The longitudinal speed of sound of crystals of three elements and a search for a chosen value

Among 11 crystals of three elements, I searched for the one whose longitudinal speed of sound is 3.62 km/s, with a tolerance of 0.20 km/s. I calculated the longitudinal speed of sound for each candidate in turn using PET-OMAD-S in UPET.

For each candidate, the mean nearest-neighbour distance is known from earlier calculations, as shown in the following table.

```
candidate  structure  mean nearest-neighbour distance (Å)
Mg4GaSb         R-3m                               2.7419
Sc2AlC2       I4/mmm                               2.0675
Y3CuAu2        P-3m1                               2.9936
K5Na3S4        P-43m                               3.0375
InAlN2        P4/nmm                               2.0442
ZrHf2C3        P-3m1                               2.3101
Si4GeSn3       P-43m                               2.4960
AlBN2          P-4m2                               1.6928
YVB4            Pmmm                               1.9695
NaYO2           R-3m                               2.3367
NbCu3S4        I-42m                               2.2652
```

Among crystals of three elements, a larger mean nearest-neighbour distance mostly goes with a lower longitudinal speed of sound, according to earlier results. This helped me decide which candidate to try. I began the search with NbCu3S4 and obtained 4.91 km/s. The value was too high. I therefore picked Si4GeSn3, with a larger mean nearest-neighbour distance of 2.4960 Å, and got 4.86 km/s. This was too high, so I chose a crystal with a larger mean nearest-neighbour distance next: Y3CuAu2, whose mean nearest-neighbour distance is 2.9936 Å. It gave 3.72 km/s. This crystal is the one I was looking for, so the search ended there.